Among 13 crystals that contain oxygen, which one reaches a mean nearest-neighbour distance of 2.41 Å, to within 0.02 Å? Candidates are calculated one by one with SevenNet-l3i5 in SevenNet 0.13.0.

Each candidate's mean atomic mass is already available and appears in the table below.

```
candidate  structure  mean atomic mass (u)
Bi4AsBrO4       C2/m                105.47
Zn3GaInO6        R3m                 43.33
ZrHfCO          P3m1                 74.43
NaLaSn2O6      I-42m                 49.53
LaYTa2O8          C2                 59.81
AlFeBi2O6     P4/mmm                 59.68
YGaCu2O4        Imm2                 43.71
Hf3TiO8        I-42m                 59.28
MgGeO3          Pnma                 28.99
ZnCdSn2O6         R3                 51.12
Si3SnO8         C2/m                 27.58
Lu2O3           Ia-3                 79.59
Ca2SnTeO6       C2/m                 42.25
```

The choice is guided by earlier results for crystals that contain oxygen. In these, crystals with a higher mean atomic mass mostly also have a larger mean nearest-neighbour distance.

I start with YGaCu2O4, which gives 1.91 Å. Since the value is too low, a higher mean atomic mass is needed. Bi4AsBrO4 has 105.47 u and gives 2.42 Å. The search is complete after two runs, since this crystal is the one that was looked for.